Among 11 point defects in crystals that contain oxygen, a crystal with a change in volume per atom of −2.859 % ± 0.200 % is sought. Candidates are calculated one after another using the unnamed plane-wave code at the PBEsol level.

Earlier calculations provide the distance to the site's neighbours for every candidate, as shown below.

| candidate | crystal structure | defect | mean distance to neighbours (Å) |
|---|---|---|---|
| MgZn5O6 | Cm | Ga-doped, cell of 36 atoms | 1.883 |
| SiGe3O8 | C2 | B-doped, cell of 48 atoms | 1.465 |
| Mg4NiO5 | C2/m | Ga-doped, cell of 50 atoms | 2.030 |
| TiZnO3 | R-3 | Ag-doped, cell of 40 atoms | 2.223 |
| AlBiO3 | R3c | Ti-doped, cell of 40 atoms | 2.156 |
| GaInO3 | P6_3/mmc | 25% Pb | 2.314 |
| Al2Ga2SnO8 | C2/m | 4.17% Cl | 2.426 |
| Bi2O3 | P31c | As-doped, cell of 40 atoms | 1.823 |
| LaTiO3 | Pnma | Mn-doped, cell of 40 atoms | 2.084 |
| ScInCu2O4 | P-3m1 | Zn-doped, −1% biaxial strain in the (0001) plane, cell of 32 atoms | 2.120 |
| ZnAl2O4 | spinel | Ga-doped, cell of 56 atoms | 1.983 |

For point defects in crystals that contain oxygen, earlier results indicate that the change in volume per atom is mostly larger where the distance to the site's neighbours is larger. The candidates are chosen on this basis. Ga-doped Mg4NiO5 was calculated first and yielded 0.682 %. As the last result is too high, B-doped SiGe3O8, with a smaller distance to the site's neighbours (1.465 Å), was calculated next and gave −2.983 %. The result lies within the tolerance, and the crystal is taken as the one that was looked for.